This exercise finds the strain along [100] under uniaxial stress giving MgPbS2 (Pmmn) a uniaxial stress of −1.6 GPa, within 0.2 GPa. All runs are MACE-MPA-0 calculations in MACE. The choice of settings is limited to -2, -1, +1 and +2 %.

At +1 %, the first calculation yields 0.8 GPa.

So far the result is too high. We know that more stretching needs more tensile stress. This points to −1 % as the next setting, which gives −0.8 GPa.

The last two runs define a line that meets the target near −2.0 %. Running at −2 %, the nearest setting, gives −1.7 GPa.

The value is close enough to the target, so the search ends after three runs.